Strain normal to the plane of K4HgCS (R3m) as a function of biaxial strain in the (0001) plane

Task: find the biaxial strain in the (0001) plane that brings the strain normal to the plane of K4HgCS (R3m) to -0.78 % (tolerance 0.08 %). Method: PBEsol, program: VASP. The calculations are restricted to the settings -2, -1, +1 and +2 %.

The first run, at +1 %, gives -0.41 %. The current result is too high. It is known that a crystal that is stretched in a plane usually gets thinner across it. The search therefore moves to +2 %, which yields -0.78 %. The deviation from the target -0.78 % is within the tolerance. The search ends here.